Searching crystals of space group R-3m for a given minimum optical phonon frequency

Which of the 12 crystals of space group R-3m has a minimum optical phonon frequency of 30 cm⁻¹, give or take 5 cm⁻¹? I checked one candidate at a time with PBEsol calculations in VASP.

The table gives the mean atomic mass, known beforehand, for each candidate.

| candidate | mean atomic mass (u) |
|---|---|
| KYSe2 | 71.5 |
| LiYS2 | 40.0 |
| SrHfN2 | 73.5 |
| ZnCN2 | 26.4 |
| Sc3Zn2GaO8 | 33.1 |
| Cs4HgP2 | 113.5 |
| Sc3AlN4 | 27.2 |
| NaYO2 | 36.0 |
| PbCN2 | 61.8 |
| SrMgSe2 | 67.5 |
| Si5PbN8 | 32.8 |
| CdPb3Se4 | 131.2 |

Among crystals of space group R-3m, a higher mean atomic mass has mostly gone with a lower minimum optical phonon frequency in earlier results. That steered which candidate I picked next.

I started with Sc3AlN4, which gave 151 cm⁻¹. With the result too high, Cs4HgP2 came next because of its higher mean atomic mass (113.5 u). It gave 32 cm⁻¹. That matches the target of 30 cm⁻¹, so the search among the crystals ended here after two runs.